# HgSnTeSe (Ima2): finding the pressure that gives the wanted lattice parameter c

Using PBE in VASP, I searched for the pressure at which HgSnTeSe (Ima2) has a lattice parameter c of 7.76 Å, to within 0.04 Å. The available runs cover 0, 1.5, 3 and 6 GPa and nothing in between.

The run at 0 GPa comes out at 8.61 Å. With the value too high, I used what is known from physics: pressure usually shortens the lattice parameters. That pointed me to 3 GPa, and the run gave 8.08 Å. Drawing a straight line through the last two results puts the target at about 4.8 GPa. At 6 GPa, the nearest setting I can use, the result is 7.75 Å. That is within the tolerance, so I ended the search here after three runs.